### Finding a target transverse speed of sound among crystals of space group Cmm2

Target: a transverse speed of sound of 3.64 km/s, tolerance 0.09 km/s, among 12 crystals of space group Cmm2. The calculations use SevenNet-0 in SevenNet and treat one candidate at a time.

For every candidate, the mean atomic mass is known in advance:

```
candidate    mean atomic mass (u)
Hf2TaVO8                    59.74
ZnCd3Te2Se2                101.97
Zr3HfNb2Zn6                 85.85
TaVRu2O8                    46.84
Si5GeSn2                    56.31
ZrTi2TaO8                   41.32
Si5Sn2C                     48.73
CuSn2O3                     58.16
Co13Rh3                     67.18
HfTi2NbO8                   41.26
Be3CdTe2S2                  57.35
TaVIr2O8                    62.03
```

For crystals of space group Cmm2, earlier results link a higher mean atomic mass to a lower transverse speed of sound in most cases. The search uses this to pick candidates.

1. The first candidate is Zr3HfNb2Zn6, with a transverse speed of sound of 1.23 km/s.
2. The value is too low. Next comes HfTi2NbO8, with a lower mean atomic mass of 41.26 u, and it gives 3.70 km/s.

The value falls within the tolerance, which makes this the crystal the search looks for.